The aim was to find which of 15 films with (0001) faces had a work function of 4.517 eV, within 0.070 eV. The work function was calculated with PBE in CP2K, one candidate at a time.

Earlier calculations had already given the mean nearest-neighbour distance of every candidate. These values were as follows.

```json
[
  {"candidate": "Sc3Cd(0001)", "crystal structure": "P6_3/mmc", "film": "7.8 Å", "mean nearest-neighbour distance (Å)": 3.13},
  {"candidate": "Ge3F(0001)", "crystal structure": "–", "film": "10 Å, H-capped, F at the surface", "mean nearest-neighbour distance (Å)": 2.12},
  {"candidate": "AlCo2Si2(0001)", "crystal structure": "P-3m1", "film": "18.5 Å", "mean nearest-neighbour distance (Å)": 2.31},
  {"candidate": "Te(0001)", "crystal structure": "P3_221", "film": "10.0 Å", "mean nearest-neighbour distance (Å)": 2.85},
  {"candidate": "NiSi2(0001)", "crystal structure": "CdI2 type", "film": "5.3 Å", "mean nearest-neighbour distance (Å)": 2.45},
  {"candidate": "VSi2(0001)", "crystal structure": "P6_422", "film": "8.4 Å", "mean nearest-neighbour distance (Å)": 2.48},
  {"candidate": "Rh(0001)", "crystal structure": "hcp", "film": "13.2 Å", "mean nearest-neighbour distance (Å)": 2.69},
  {"candidate": "TaAlSi(0001)", "crystal structure": "–", "film": "9 Å, Al at the surface", "mean nearest-neighbour distance (Å)": 2.61},
  {"candidate": "Ti3In(0001)", "crystal structure": "P6_3/mmc", "film": "7.1 Å", "mean nearest-neighbour distance (Å)": 2.89},
  {"candidate": "Ge3Cl(0001)", "crystal structure": "–", "film": "10 Å, H-capped, Cl at the surface", "mean nearest-neighbour distance (Å)": 2.33},
  {"candidate": "SnBi(0001)", "crystal structure": "–", "film": "8 Å, Sn at the surface", "mean nearest-neighbour distance (Å)": 3.01},
  {"candidate": "Rh2O3(0001)", "crystal structure": "R-3c", "film": "4.7 Å", "mean nearest-neighbour distance (Å)": 1.96},
  {"candidate": "TaSiGe(0001)", "crystal structure": "P3_212", "film": "11.1 Å", "mean nearest-neighbour distance (Å)": 2.59},
  {"candidate": "NbSi2(0001)", "crystal structure": "P6_422", "film": "8.8 Å", "mean nearest-neighbour distance (Å)": 2.58},
  {"candidate": "TaSiAs(0001)", "crystal structure": "–", "film": "9 Å, As at the surface", "mean nearest-neighbour distance (Å)": 2.60}
]
```

Earlier results for films with (0001) faces had shown that those with a larger mean nearest-neighbour distance mostly had a smaller work function. This guided the choice of candidates.

The search started with SnBi(0001), for which the result was 4.334 eV. This was too low, so a crystal with a smaller mean nearest-neighbour distance came next: Ti3In(0001), with 2.89 Å. It gave 4.273 eV. Ti3In(0001) did not follow the expected trend. Its result lay further from the target, showing that more than the mean nearest-neighbour distance mattered, and the search continued from there. Since the value was below the target, the search moved to a smaller mean nearest-neighbour distance with Te(0001), at 2.85 Å, which gave 4.529 eV. This crystal met the tolerance, and the search stopped after three runs.